I searched for the strain along [0001] under uniaxial stress that gives ZnS (wurtzite) a band gap of 2.02 eV, accepting a deviation of 0.01 eV. All runs used PBEsol with VASP. Calculations can only be run at the following settings: 0, +0.75, +1.5 and +2.25 %.

At +2.25 %, the calculation gives 2.00 eV. Since the starting point was an extreme setting and the result was too low, the search can only move in one direction. The next candidate is +1.5 %, and it yields 2.06 eV. Between +1.5 % and +2.25 %, two adjacent settings, the result passes the target of 2.02 eV, but neither lies within the tolerance. The search therefore concludes without a match. The nearest result is that of +2.25 %, at 2.00 eV, and a straight line between the two results suggests the target would be reached at approximately +2.00 %.